The search covers 13 crystals that contain arsenic and looks for a minimum direct gap of 0.442 eV ± 0.070 eV. Each candidate gets its own SCAN calculation in VASP 6.6.1. All structures were relaxed with PBEsol before these calculations. The following list shows the mean atomic mass, known for all candidates.

| candidate | mean atomic mass (u) |
|---|---|
| Al4AsP3 (R3m) | 34 |
| GaIn2As2P (Imm2) | 80 |
| Al6Sb5As (Cm) | 70 |
| RbCaAs (P4/nmm) | 67 |
| Al3AsPN (Imm2) | 33 |
| Al2AsP (Pmn2_1) | 40 |
| In2AsP (I-42d) | 84 |
| AlGa2InAs4 (Pm) | 73 |
| BaNaCeAsO6 (F-43m) | 47 |
| K4NiPdAs4 (C2/m) | 62 |
| Y2GaAsN4 (Pm) | 47 |
| Al5InAs4P2 (Pmm2) | 51 |
| Ga2In2As3P (Pm) | 78 |

Earlier results for crystals that contain arsenic show a trend: as the mean atomic mass grows, the minimum direct gap mostly falls. This trend steers the choice of the next candidate.

For Al6Sb5As, the first candidate, the calculation gives 1.242 eV.

Since the value is too high, we choose In2AsP, whose mean atomic mass is higher at 84 u. Its result is 0.470 eV.

That is within the tolerance, so this crystal is the one sought. The search stops here.